At which thickness of a film with (001) faces does the minimum direct gap of BaMoS4 (I4_1/a) reach 2.099 eV, within 0.030 eV? We answer this with r2SCAN calculations in VASP. Runs are possible only at 4.1, 8.1, 12.2 and 16.2 Å, so the answer is limited to these settings.

We start at 12.2 Å and obtain 1.479 eV. This is too low, and one run does not show which way to go. A second run at 16.2 Å gives 1.414 eV. Since the last step moved away from the target, we try 8.1 Å on the other side. The result is 1.632 eV. Since the last step fell short, we go on to 4.1 Å, which returns 2.089 eV. That meets the target of 2.099 eV within the tolerance. The search ends after four runs.